This example shows how to search for the biaxial strain in the (001) plane that brings the strain normal to the plane of YAl2 (cubic Laves) to 0.176 %, within 0.040 %. Each run is a PBE calculation in VASP 6.6.1. You cannot pick any setting you like, though. A run can be carried out at -1, -0.5, +0.5 and +1 % only.

We begin at -1 %, which gives 0.400 %. With the value currently too high, we can use the fact that a crystal that is stretched in a plane usually gets thinner across it. This points us to +0.5 %, which gives -0.192 %. Using a linear estimate based on the last two runs, the target should lie at about -0.43 %. We try -0.5 %, the nearest available setting, which gives 0.197 %. That falls within the tolerance, and the search is complete.